Among 11 crystals that contain cadmium, one with a formation energy of -0.79 eV/atom within 0.06 eV/atom is sought. The calculations use PBE+D3(BJ) in SIESTA, one candidate at a time.

Earlier calculations already provide mean nearest-neighbour distance for all candidates, summarised in this table.

```json
[
  {"candidate": "Mg2Zn2Cd2S5O (Cm)", "mean nearest-neighbour distance (Å)": 2.3027},
  {"candidate": "CaCdSi2O6 (C2/c)", "mean nearest-neighbour distance (Å)": 1.7599},
  {"candidate": "Zn5Cd2HgS8 (Pm)", "mean nearest-neighbour distance (Å)": 2.3602},
  {"candidate": "CdHg4Se5 (I-4m2)", "mean nearest-neighbour distance (Å)": 2.6769},
  {"candidate": "Cd6Te3Se2S (Cm)", "mean nearest-neighbour distance (Å)": 2.6728},
  {"candidate": "CdSnO2 (P4mm)", "mean nearest-neighbour distance (Å)": 2.2410},
  {"candidate": "Cd2SiGeO6 (R3)", "mean nearest-neighbour distance (Å)": 1.9096},
  {"candidate": "CaZn6CdS8 (P-42m)", "mean nearest-neighbour distance (Å)": 2.3925},
  {"candidate": "Cd2TeSe (R3m)", "mean nearest-neighbour distance (Å)": 2.6809},
  {"candidate": "Na2Cd3Te4 (P-43m)", "mean nearest-neighbour distance (Å)": 2.8886},
  {"candidate": "Cd3TeSeS (Cc)", "mean nearest-neighbour distance (Å)": 2.6154}
]
```

Earlier results for crystals that contain cadmium show that those with a larger mean nearest-neighbour distance mostly have a higher formation energy. This guides the choice among the candidates.

The search begins with Cd2TeSe, which gives -0.34 eV/atom. Too high. Next is Zn5Cd2HgS8, whose mean nearest-neighbour distance of 2.3602 Å is smaller, with a result of -0.83 eV/atom. Here the result is within the tolerance around the target -0.79 eV/atom, so this is the crystal sought.